This search runs through 11 crystals of four elements one by one. It stops at a longitudinal speed of sound of 4.150 km/s, within 0.200 km/s. All calculations use MACE-MPA-0 in MACE. The mean atomic mass of all candidates is already at hand:

```
candidate     structure  mean atomic mass (u)
Zr2HfTaN4         P-6m2                 74.74
Zr3Hf2Pb5O15        R3m                 76.27
Ti4Ni3PdSi4          Pm                 48.86
Zn2Cd2SeS3         P3m1                 66.34
CaTiAl2O6        P4/mmm                 23.79
Sc2AlGa3P6         P31m                 42.66
GaAg2BiO4         P-3m1                 69.80
Sc8GaInN10          P-1                 34.21
Sc8AlInN10         P4/m                 32.08
Sc2GaInO6           R-3                 37.04
Hf2TiNbO8            P2                 52.15
```

Among crystals of four elements, a higher mean atomic mass mostly goes with a lower longitudinal speed of sound. Earlier results show this. The choice of candidate follows it.

The opening candidate, Hf2TiNbO8, yields 5.578 km/s. The value lies above the target. A candidate with a higher mean atomic mass is needed. Zn2Cd2SeS3, at 66.34 u, gives 4.221 km/s. This crystal fits the requirement. No further candidates are needed.